We determine the strain along [100] under uniaxial stress at which the band gap of YAl2GaN4 (C2/m) reaches 1.729 eV, within 0.005 eV, using PBEsol calculations in Quantum ESPRESSO. Calculations are available only at -1, -0.5, 0, +0.5 and +1 %.

We begin at 0 %, which gives 1.785 eV. Since the result exceeds the target and the direction of change is not yet known, a second run follows at +0.5 %, yielding 1.759 eV. A straight line through the two most recent points meets the target near +1.08 %. The run at +1 %, the nearest possible setting, yields 1.730 eV. This result lies within the tolerance, which ends the search after three runs.